At which share of P replaced by As does MgGeP2 (I-42d) have a volume per atom of 23.8 Å³? Tolerance 0.2 Å³. Runs use MACE-MPA-0 in MACE. The available settings are 0, 25, 50, 75 and 100 %. Nothing in between can be run.

Run 1, at 25 %, gives 23.0 Å³. Value too low so far. Direction unknown, so tried 0 %. Got 22.3 Å³. From a straight line through the last two results: about 54 %. Nearest setting, 50 %, gives 23.8 Å³. That is within the tolerance. We stop here.